## Matching a target maximum zone-centre phonon frequency without LO shift across crystals that contain sulfur

Among 9 crystals that contain sulfur, we look for a maximum zone-centre phonon frequency without LO shift of 321.48 cm⁻¹, within 6.00 cm⁻¹. One candidate at a time, LDA calculations in CP2K give the maximum zone-centre phonon frequency without LO shift.

For each candidate, we already know the volume per atom from previous calculations. The table collects these values.

| candidate | volume per atom (Å³) |
|---|---|
| GaTlCu2S4 (I-4) | 19.536 |
| SnPbTeS (R3m) | 27.312 |
| TiSeS (P3m1) | 18.787 |
| MgZn2S3 (P3m1) | 19.855 |
| Ga2CuPS2 (I-4m2) | 18.505 |
| Pb4TeSeS2 (P3m1) | 34.111 |
| ZrS2 (CdI2 type) | 20.912 |
| SnS2 (Fd-3m) | 22.315 |
| Sn3Se4S2 (Cm) | 23.591 |

For crystals that contain sulfur, earlier results link a larger volume per atom to a lower maximum zone-centre phonon frequency without LO shift in most cases, and we pick candidates accordingly.

We start with Ga2CuPS2, which gives 385.56 cm⁻¹.

Since the value is too high, we try SnS2, which has a larger volume per atom (22.315 Å³). It gives 319.24 cm⁻¹.

This is the crystal we look for, and no further candidates are needed.